Among 10 crystals that contain titanium, the one with a maximum atomic spin moment of 0.55 μB, within 0.08 μB, was sought by calculating one candidate after another with r2SCAN in VASP 6.6.1. The crystal structures used here had been relaxed beforehand with LDA.

The table below lists the density of states near the Fermi level of each candidate, as known from earlier calculations.

| candidate | structure | DOS within 0.2 eV of the Fermi level (states/eV per atom) |
|---|---|---|
| TiMnPb2O6 | P4/mmm | 0.09 |
| TiClF | P6_3/mmc | 0.58 |
| TiNbO4 | P-4m2 | 0.60 |
| HfTiFe2O6 | R3 | 0.60 |
| TiMn2AuO4 | Pmmm | 0.21 |
| TiCrPb2O6 | P4/mmm | 0.29 |
| La2TiMnO6 | Fm-3m | 0.28 |
| HfTiVO6 | P3m1 | 0.28 |
| LaScTiAlO6 | R3 | 0.52 |
| NaTiSeS | Pmm2 | 0.29 |

Earlier results for crystals that contain titanium show that those with a higher density of states near the Fermi level mostly have a smaller maximum atomic spin moment, and this guided the choice of candidates. The search begins with NaTiSeS, which gives a maximum atomic spin moment of 0.92 μB. Since the result lies above the target, the next candidate has a higher density of states near the Fermi level. It is LaScTiAlO6, at 0.52 states/eV per atom, and it gives 0.81 μB. Being too high, the result leads to TiClF, a candidate with a higher density of states near the Fermi level of 0.58 states/eV per atom. Its calculation gives 1.06 μB. That TiClF moves the result away from the target shows that the density of states near the Fermi level is not the only factor at work, and the search carries on. Since the result lies above the target, the next candidate has a higher density of states near the Fermi level. It is TiNbO4, at 0.60 states/eV per atom, and it gives 0.52 μB. This is the crystal that was sought, and the search ends here.